### Finding the thickness of a film with (001) faces at which ZrO2 (I4_1/amd) reaches a target electron affinity

At which thickness of a film with (001) faces does ZrO2 (I4_1/amd) attain an electron affinity of 2.773 eV within 0.020 eV? I address this question with PBE in GPAW. The structures used here had been relaxed beforehand with PBEsol, a different method. The settings available to me were 5.3, 8, 10.7 and 13.3 Å, and I have no results in between.

A first calculation at 10.7 Å results in 2.722 eV. The value so far falls short of the target. To find the right direction, I make a second run at 5.3 Å and find 2.264 eV.

The change moved away from the target. I therefore try 13.3 Å, on the opposite side, and obtain 2.762 eV. The result agrees with 2.773 eV within the tolerance, which concluded the search. In total I made three runs.

The table below lists all runs described above, in the order in which I performed them.

| thickness (Å) | electron affinity (eV) |
|---|---|
| 10.7 | 2.722 |
| 5.3 | 2.264 |
| 13.3 | 2.762 |